### The pressure at which CaMg2Bi2 (P-3m1) attains a prescribed volume per atom

The volume per atom of CaMg2Bi2 (P-3m1) is to be brought to 26.9 Å³, within 0.1 Å³, by choosing the pressure. Calculations use PBEsol in ABINIT 10.8.3. Only the settings 0, 1, 2 and 4 GPa are available for calculation.

Starting at 0 GPa, the result is 29.5 Å³.

The last result was too high. The relevant physical fact is that pressure lowers the volume per atom. Accordingly, 1 GPa was chosen next. This run gave 28.8 Å³.

A linear estimate gives about 3.7 GPa. The nearest setting that can be used is 4 GPa. It gives 27.0 Å³.

This is within the tolerance. The search is complete.